Here is the search for a minimum direct gap of 4.32 eV, within 0.10 eV, among 11 films with (110) faces that contain oxygen. The minimum direct gap was calculated for one candidate at a time, with PBE in Quantum ESPRESSO.

From earlier calculations, the mean nearest-neighbour distance of each candidate is as follows:

```
candidate      crystal structure    film  mean nearest-neighbour distance (Å)
ZrHfO4(110)               I4_1/a   5.4 Å                               2.0661
Cs2HgO2(110)              I4/mmm  12.8 Å                               2.3424
CdO(110)             zinc blende  10.9 Å                               2.1784
CaV2O6(110)                 C2/m   3.5 Å                               1.7616
LaSO(110)                   Cmce   8.2 Å                               2.2122
SnPbO2(110)                 Imma   7.9 Å                               2.1899
Na2HgO2(110)              I4/mmm   4.9 Å                               2.1261
SiGeO4(110)               C222_1   5.1 Å                               1.6679
MgZnO2(110)               P4/mmm   8.6 Å                               2.1347
Cd2As2O7(110)               C2/m   5.6 Å                               1.8231
NaAgO(110)          half-Heusler   6.0 Å                               2.1662
```

Among films with (110) faces that contain oxygen, a larger mean nearest-neighbour distance usually goes with a smaller minimum direct gap, at least in earlier results. That steered which candidates I picked. First up was CaV2O6(110), at 2.66 eV. The value falls short, which calls for a smaller mean nearest-neighbour distance. SiGeO4(110), with 1.6679 Å, gave 4.28 eV. So this is the crystal in question, and the search ended after two runs.